**Share of Se replaced by S and the lattice parameter a of MoSe2 (single layer)**

Calculations with PBE in VASP 6.6.1 were run to find the share of Se replaced by S that brings the lattice parameter a of MoSe2 (single layer) to 3.20 Å, within 0.01 Å. For this search, the permitted settings are 0, 33.3, 66.7, 83.3 and 100 % and no others.

The first run, at 0 %, gives 3.32 Å.

A value that is too high, from a first run at an extreme setting, leaves settings on one side only. Next in line was 66.7 %, which gave 3.23 Å.

Drawing a straight line through the last two results puts the target near 89 %, so the next run is at 83.3 %. It gives 3.20 Å.

With this, the search is complete after three runs.